Finding the share of O replaced by N that gives ScInSi2O7 (C2) a chosen lattice parameter c

I want to find the share of O replaced by N at which ScInSi2O7 (C2) has a lattice parameter c of 4.801 Å, within 0.003 Å. For this I use SevenNet-0 in SevenNet. For this question I work with the settings 0, 4.76, 7.14 and 14.29 % only, because those are the ones at which a run can be done.

My first calculation is at 4.76 %. It gives 4.763 Å.
So far the result is too low, but one point alone does not show the direction. At 14.29 % I obtain 4.803 Å.
This is close enough to the target of 4.801 Å, and the search ends after two runs.